Search of crystals that contain silver for a given Young's modulus

This search looks for a crystal among 11 crystals that contain silver whose Young's modulus comes to 263 GPa, to within 6 GPa. Each is calculated in turn with PET-OMat-S in UPET 0.3.1. Earlier calculations supply formation energy for all candidates, listed below.

| candidate | formation energy (eV/atom) |
|---|---|
| Co6AgIr (P-6m2) | 0.157 |
| NiCuAgSn (Pmn2_1) | 0.000 |
| NiCu4AgBi2 (Pm) | 0.132 |
| AgPdSn (I4/mmm) | −0.266 |
| InAgAsCl (I2_12_12_1) | −0.354 |
| Nb2Co2CuAg (Pmna) | 0.195 |
| In2Ag3Bi2 (C2/m) | 0.093 |
| AgPt7 (Fm-3m) | −0.008 |
| Ag2As2Se3S3 (Cm) | 0.012 |
| AgIrWMo (Pmm2) | 0.198 |
| GaInCd4Ag2Se8 (Amm2) | −0.528 |

The choice follows a trend seen before in crystals that contain silver. A higher formation energy there mostly means a higher Young's modulus. Run 1, Nb2Co2CuAg: 170 GPa. This lies below the target. A crystal with a higher formation energy is tried next: AgIrWMo, at 0.198 eV/atom. The result is 264 GPa. Target met. This crystal ends the search after two runs.